### Finding the biaxial strain in the (001) plane at which ZrHf2Ti3N6 (Cm) reaches a target strain normal to the plane

To determine at which biaxial strain in the (001) plane the strain normal to the plane of ZrHf2Ti3N6 (Cm) comes to −1.62 % (within 0.20 %), we performed a series of MACE-MPA-0 calculations with MACE. Runs can be carried out only at -2, -1, +1 and +2 %, with no intermediate settings.

The first run, at +1 %, gives −0.80 %.

So far the value is too high. It is known that a crystal that is stretched in a plane usually gets thinner across it, and the search therefore continues with +2 %, for which we obtain −1.55 %.

This agrees with the target of −1.62 % within the tolerance, and the search therefore ends here.